Question: at which share of In replaced by Al does the lattice parameter a of GaIn4As2P3 (Cm) reach 7.06 Å, within 0.02 Å? Calculations with PBEsol in VASP are used to answer it. The available settings are restricted to 0, 25, 50, 75 and 100 %.

The first run, at 100 %, gives 6.79 Å.

Because the starting setting lies at the edge of the range and its result is too low, the remaining settings all lie on one side. Of these, 75 % is run next and yields 6.88 Å.

By a linear estimate through the last two points, the target lies at about 25 %. The next run uses 25 % and yields 7.07 Å.

This meets the target of 7.06 Å within the tolerance, and the search is complete after three runs.